Among 10 crystals that contain boron, a crystal with a band gap of 0.99 eV within 0.10 eV is sought. The band gap is calculated for one candidate at a time, with HSE06@PBE in GPAW 26.7.0. The geometries used here were obtained from an earlier relaxation with PBEsol.

The mean atomic mass is already known for each candidate and is listed below.

```
candidate            mean atomic mass (u)
AlGa4BAs6 (Cm)                       63.9
B4P3N (P6_3mc)                       18.8
CsBSe3 (P2_1/c)                      76.1
Al2In3BSb3P3 (P31m)                  72.3
NaBS2 (P2_1/c)                       24.5
AlB5Sb6 (Cm)                         67.6
AlB2N3 (Imm2)                        15.1
B6O (R-3m)                           11.6
InB3N4 (Pm)                          25.4
Y2AlBN4 (Pm)                         34.0
```

A trend is known from earlier results for crystals that contain boron: a higher mean atomic mass mostly goes with a smaller band gap. It is applied here to guide the choice.

1. The search starts with NaBS2, which gives 3.16 eV.
2. A higher mean atomic mass is sought because the last value is too high. The candidate Al2In3BSb3P3 (72.3 u) is taken and gives 0.99 eV.

This crystal is therefore the one sought, and the search ends after two runs.